I looked for a shear modulus of 10.1 GPa, within 1.0 GPa, among 10 crystals of the Cu3Au type. Each candidate was calculated in turn, using SevenNet-0 in SevenNet 0.13.0. The table lists the volume per atom of every candidate. These values come from earlier calculations.

| candidate | volume per atom (Å³) |
|---|---|
| ThPb3 | 29.89 |
| Co3Rh | 11.60 |
| TiNi3 | 11.73 |
| GaFe3 | 12.24 |
| ScPt3 | 16.10 |
| FeCo3 | 11.20 |
| Ag3W | 17.61 |
| Co3Pd | 12.10 |
| NiPd3 | 14.39 |
| FeNi3 | 11.04 |

Earlier results for crystals of the Cu3Au type show that those with a larger volume per atom mostly have a lower shear modulus. I used that to pick the next candidate. I started with GaFe3, which gave 58.9 GPa. The result was above the target. So I went to a larger volume per atom and chose ThPb3 (29.89 Å³). That gave 10.5 GPa. That matches 10.1 GPa within the tolerance. This is the one. It took two runs.